### Finding the biaxial strain in the (0001) plane that gives RbBiF6 (R-3) a chosen density

This section searches for the biaxial strain in the (0001) plane that gives RbBiF6 (R-3) a density of 4.43 g/cm³, within 0.01 g/cm³, using PBE in GPAW. Only the settings 0, +1, +2 and +3 % can be used for runs.

The search begins with a run at +3 %, which gives 4.29 g/cm³.
So far the result is too low, and stretching a crystal usually lowers its density. The search therefore moves to +2 %, on the side that corrects this, and obtains 4.36 g/cm³.
A straight line through the last two runs reaches the target at about +1.0 %. The nearest setting available is +1 %, which gives 4.43 g/cm³.
With that, the target is reached within the tolerance and the workflow stops.